Among 12 crystals that contain caesium, we looked for a crystal whose mean nearest-neighbour distance came to 1.653 Å, to within 0.040 Å, running SevenNet-l3i5 in SevenNet 0.13.0 for one candidate at a time. What we knew going in was the mean atomic mass of each candidate, shown below.

```
candidate	structure	mean atomic mass (u)
Cs2AgF4	I4/mmm	64.2
CsAg3O2	P-3m1	81.4
CsB3C5	Amm2	25.0
CsYO2	P6_3/mmc	63.5
Cs3CuO	P6_3/mmc	95.7
CsZr2BiO6	P4/mmm	62.0
CsCdBr3	cubic perovskite	97.0
CsLiTa2O6	R3m	59.8
CsAuI3	I4/mmm	142.1
Cs2CuF4	I4/mmm	57.9
CsCu3O2	P-3m1	59.3
Cs2LiInCl6	R-3m	60.0
```

The choice was guided by earlier results for crystals that contain caesium, where those with a higher mean atomic mass mostly also had a larger mean nearest-neighbour distance.

We picked Cs2AgF4 to start with, and it came out at 2.468 Å. To bring the value down, the next pick had a lower mean atomic mass. It was CsB3C5, whose mean atomic mass was 25.0 u, and the result was 1.669 Å. That matched the target of 1.653 Å, and the search ended after two runs.